Finding the biaxial strain in the (0001) plane that gives GaGe2SbTe5 (P3m1) a chosen strain normal to the plane

For GaGe2SbTe5 (P3m1), the strain normal to the plane depends on the biaxial strain in the (0001) plane. The search seeks a strain normal to the plane of −3.7 %, within 0.3 %. The calculations use Quantum ESPRESSO with rev-vdW-DF2. Runs can be made at -3, -1.5, +1.5 and +3 % only.

A first calculation at −3 % yields 3.2 %.
The result so far was too high. Since a crystal that is stretched in a plane usually gets thinner across it, the next run used −1.5 %. It gave 1.7 %.
A linear estimate from the last two runs puts the target near +3.9 %. The closest setting is +3 %, which gives −3.7 %.
This is close enough to the target. The search took three runs in all.

A full list of the runs follows. The table keeps the order in which they were made.

```
strain (%),normal strain (%)
-3,3.2
-1.5,1.7
3,-3.7
```